For TiCrP (P-62m), the question is which pressure gives a density of 6.19 g/cm³ within 0.02 g/cm³. Each run is an r2SCAN calculation in GPAW 26.7.0. Calculations are available only at 0, 5, 10, 15 and 20 GPa.

A first calculation at 0 GPa yields 5.71 g/cm³. The current result is too low, and pressure raises the density. The search therefore moves to 10 GPa. This gives 5.96 g/cm³. By linear estimate from the last two runs, the target lies near 19.2 GPa. The run at 20 GPa, the closest setting available, gives 6.18 g/cm³. This satisfies the tolerance. No more settings are tried.